### Tuning the density of MgGeO3 (Cmcm) by biaxial strain in the (010) plane

The task is to locate the biaxial strain in the (010) plane at which MgGeO3 (Cmcm) reaches a density of 5.26 g/cm³, with a tolerance of 0.02 g/cm³. Calculations were done with rMS-RPBEl in VASP. Runs are available only at -2, -1, 0, +1 and +2 %.

Run 1 was made at 0 % and gave 5.12 g/cm³.
The value so far is too low. Since stretching a crystal usually lowers its density, the next run moves to -2 %, which gives 5.29 g/cm³.
The runs at -2 % and 0 % fall on either side of the target. At -1 %, in between, the value is 5.21 g/cm³.
Between -2 % and -1 %, which are adjacent settings, the results straddle the target of 5.26 g/cm³. Neither falls within tolerance, so the search stops with no setting found. -2 % comes closest with 5.29 g/cm³, and a straight line between the two results gives roughly -1.6 %.

The table below gives every run from this memo, in order of execution.

| strain (%) | density (g/cm³) |
|---|---|
| 0 | 5.12 |
| -2 | 5.29 |
| -1 | 5.21 |